A search over crystals that contain iron for a given density of states near the Fermi level

Which of these 10 crystals that contain iron has a density of states near the Fermi level of 0.677 states/eV per atom, within 0.008 states/eV per atom? To find out, I calculate the density of states near the Fermi level for one candidate at a time with PW91 in GPAW. The table below gives the known mean atomic mass of each candidate.

```
candidate           mean atomic mass (u)
FeNiPdPt (Pmmm)                      104
Fe3Sn (Cu3Au type)                    72
FePd3 (Cu3Au type)                    94
FeCo (CsCl type)                      57
FeCo3 (Cu3Au type)                    58
FeNiAuPt (Pmmm)                      127
Fe3Sn (Fm-3m)                         72
FeO (rock salt)                       36
FeNi3 (Cu3Au type)                    58
Fe3Ge (Cu3Au type)                    60
```

In earlier results for crystals that contain iron, the ones with a higher mean atomic mass were mostly also the ones with a higher density of states near the Fermi level, and that guided the order of the search. First came FePd3. Its density of states near the Fermi level came out at 0.836 states/eV per atom. The value is too high, so the next choice was FeCo, whose mean atomic mass is lower at 57 u. It came out at 0.718 states/eV per atom. Drawing a straight line through the last two results, the target should lie near a mean atomic mass of 44 u. The closest remaining candidate is FeO (36 u), which gave 0.674 states/eV per atom. Since that is close enough to 0.677 states/eV per atom, this crystal is the one the search was meant to find, and the search ends after three runs.